Which share of Sb replaced by Ge gives AlGa3Sb4 (P-43m) a lattice parameter a of 6.105 Å, to within 0.005 Å? This is determined by calculations with PBE in GPAW. The available settings are 0, 6.25, 12.5 and 25 %, and runs at any other setting are not possible.

A first calculation at 12.5 % yields 6.156 Å. Since one run cannot show the direction, and the value is above the target, the next run is at 0 %. It yields 6.210 Å. A straight line through the last two runs reaches the target at about 24.3 %. The nearest available setting is 25 %, which gives 6.107 Å. That meets the target of 6.105 Å. Search complete.